### Screening of crystals that contain selenium for a chosen density

Calculations with PBEsol (unnamed code) were run on one candidate after the other to find which of 11 crystals that contain selenium has a density of 5.60 g/cm³, with a tolerance of 0.06 g/cm³. The table that follows gives the mean atomic mass of each candidate, known in advance.

```
candidate           mean atomic mass (u)
Sc2AsSe (R-3m)                        61
Mg2Zn3SeS4 (R3m)                      45
FeCu2SnSe4 (I-42m)                    77
Cd3HgSe4 (Cm)                        107
VSe2 (rutile)                         70
MgCd5Se6 (P3m1)                       88
Zn2AlAgSe3S (Cm)                      67
Zn2SeS (Cm)                           60
PbSeS (Ima2)                         106
Sc2TeSe (R-3m)                        74
VBiSe4 (Cmcm)                         96
```

Earlier results for crystals that contain selenium show that those with a higher mean atomic mass mostly have a higher density. This trend guided the choice of candidates. For MgCd5Se6, the first candidate, the result is 5.28 g/cm³. Since the value is below the target, the next choice is VBiSe4, whose mean atomic mass is higher at 96 u. The result is 5.60 g/cm³. Hence this crystal is the one being looked for, and no further candidates need to be examined.